To find which of 9 crystals that contain sodium reaches an elastic constant C33 of 25.8 GPa within 3.0 GPa, calculations with PET-OMat-S in UPET 0.3.1 are made candidate by candidate. The volume per atom of each candidate is known from earlier calculations and is listed below.

| candidate | structure | volume per atom (Å³) |
|---|---|---|
| NaLaVO4 | I4mm | 13.1 |
| NaBiSeS | R3m | 26.0 |
| K3NaCuCl6 | R-3m | 29.5 |
| NaVCuN2 | P-4m2 | 13.7 |
| NaEuInHg | P4/nmm | 28.2 |
| NaLaPI | P4/mmm | 30.4 |
| NaMgGa2Ge2 | P3m1 | 20.1 |
| NaHgCl2 | P4/mmm | 26.0 |
| NaBiPI | R3m | 30.1 |

Since earlier results for crystals that contain sodium show a larger volume per atom mostly going with a lower elastic constant C33, the candidates are chosen accordingly.

The first candidate is NaHgCl2, and its elastic constant C33 comes out as 37.8 GPa. Next, because the value is too high, comes NaEuInHg, whose volume per atom of 28.2 Å³ is larger. Its result is 34.7 GPa. With the result above the target, K3NaCuCl6 is chosen for its larger volume per atom of 29.5 Å³. It gives 26.1 GPa. The crystal thus meets the target within the tolerance, and the search ended.